## Screening of crystals that contain cadmium for a prescribed density

Sought is the crystal among 8 crystals that contain cadmium with a density of 5.4 g/cm³, within 0.1 g/cm³. The density is calculated one candidate at a time with PBEsol+D3 in SIESTA.

The following table gives the mean atomic mass of each candidate, known in advance.

```json
[
  {"candidate": "Cd2SeS (P-4m2)", "mean atomic mass (u)": 84},
  {"candidate": "ZnCdSe2 (R3m)", "mean atomic mass (u)": 84},
  {"candidate": "CdSe (zinc blende)", "mean atomic mass (u)": 96},
  {"candidate": "CdO (zinc blende)", "mean atomic mass (u)": 64},
  {"candidate": "CdHgSeS (P3m1)", "mean atomic mass (u)": 106},
  {"candidate": "CdP2 (Pna2_1)", "mean atomic mass (u)": 58},
  {"candidate": "Ca2MgCdI2N2 (Cmm2)", "mean atomic mass (u)": 62},
  {"candidate": "CaCdC2O6 (R-3)", "mean atomic mass (u)": 27}
]
```

Among crystals that contain cadmium, a higher mean atomic mass has mostly been found together with a higher density in earlier calculations, and the search is guided accordingly. For Ca2MgCdI2N2, the first candidate, the density comes out as 4.1 g/cm³. Too low. A higher mean atomic mass is chosen next, that of CdSe (96 u), which yields 5.8 g/cm³. Since the value is too high, Cd2SeS is calculated next for its lower mean atomic mass of 84 u. The result is 5.4 g/cm³. This matches 5.4 g/cm³ within the tolerance, so the search is concluded with this crystal.